For GaAlN2 (P-4m2), the strain along [001] under uniaxial stress is sought at which its minimum direct gap comes to 4.405 eV, within 0.003 eV, by means of G0W0@PBE calculations performed with VASP. The crystal structures used in these calculations had previously been relaxed with PBEsol. Calculations are available only at -3, -2, -1 and 0 %, so the answer can be given only in terms of these settings.

The search begins at 0 %, where the calculation yields 4.306 eV.

The opening run used a setting at the limit of the range, and its value turned out to be too low. This left only one side of the range open, so the search moved on to -1 %, where the value was 4.353 eV.

From a straight line through the last two results, the target should be reached at about -2.1 %, and the run at the nearest available setting, -2 %, yields 4.396 eV.

The change went the right way without going far enough, so a run further along, at -3 %, follows. It gives 4.412 eV.

At this point the search stops without success. The results for -3 % and -2 % enclose the target of 4.405 eV, yet these neighbouring settings both miss the tolerance. Of the two, -3 % comes closest with 4.412 eV, and a linear estimate between them puts the target at approximately -2.6 %.